For MgNi2P (Pnma), we seek the strain along [001] under uniaxial stress that brings the transverse strain to 0.15 %, allowing a deviation of 0.03 %. The values come from unnamed-code calculations with PBEsol. Calculations are available at -1, -0.5, +0.5 and +1 % and at no other settings.

Starting at +1 % gives a value of -0.30 %. So far the result is too low. It is known that a crystal that is stretched in one direction usually shrinks across it, and this points the search toward +0.5 %. The value there is -0.15 %.

According to a straight line through the two most recent results, the target lies at about -0.50 %. Since the nearest setting available is -0.5 %, the next run is made there and gives 0.15 %. That is close enough to the target of 0.15 %, so no further run is needed.